We want the share of S replaced by O at which AlAgS2 (I-42d) has a density of 4.943 g/cm³. A deviation of up to 0.080 g/cm³ is acceptable. The calculations use HSE06 in VASP. Runs are available only at 0, 25, 75 and 100 %.

We begin at 0 %. The result is 3.870 g/cm³.

The search starts at the edge of the range of settings. That first value is already too low. So every remaining candidate lies on one side. Next comes 75 %. The result is 4.928 g/cm³. The target was 4.943 g/cm³. This result lies within the tolerance, so we stop after two runs.